Finding the biaxial strain in the (001) plane at which Al2NiRu (P4/mmm) reaches a target strain normal to the plane

Using PBE in VASP, I look for the biaxial strain in the (001) plane at which Al2NiRu (P4/mmm) reaches a strain normal to the plane of −1.18 %, within 0.10 %. Runs are available at -1.6, -0.8, +0.8 and +1.6 % and at no other settings.

Run one, at −0.8 %: 0.62 %. So far the result is too high. Because a crystal that is stretched in a plane usually gets thinner across it, the next run used +0.8 %. It gives −0.58 %. A linear estimate from the two latest runs gives about +1.60 %. The closest setting I can use is +1.6 %. It gives −1.11 %. This result lies within the tolerance of the target, and I stop after three runs.